**Selection of a crystal with a specified formation energy from crystals that contain nickel**

Among 11 crystals that contain nickel, one with a formation energy of −1.667 eV/atom, within 0.020 eV/atom, was sought. The formation energy was calculated for one candidate at a time with GPAW 26.7.0 at the PBEsol level.

For all candidates, the mean atomic mass was known beforehand. The values are given below.

| candidate | structure | mean atomic mass (u) |
|---|---|---|
| Ni3PtSi4 | R3 | 60.4 |
| Al2Ni2Cu3Pt3 | Pm | 94.7 |
| ZrNiGe2 | Pmc2_1 | 73.8 |
| ZrNi2PtSi4 | Pm | 64.5 |
| AlNi2Ag | Heusler | 63.1 |
| TiNi2O4 | spinel | 32.7 |
| NiPdSiGe | Pmn2_1 | 66.5 |
| In3Ni2Ag | Cmmm | 95.0 |
| NiCu2Rh2 | Immm | 78.3 |
| ZnNi | R-3m | 62.0 |
| Ga4Ni | I4/mmm | 67.5 |

The selection is guided by earlier results for crystals that contain nickel, in which a higher mean atomic mass mostly went with a higher formation energy. The search was started with ZnNi. Its formation energy was found to be −0.155 eV/atom. The value exceeds the target. Accordingly, TiNi2O4, whose mean atomic mass is lower at 32.7 u, was calculated next and yielded −1.666 eV/atom. This crystal meets the tolerance and is recorded as the result of the search, which required two runs.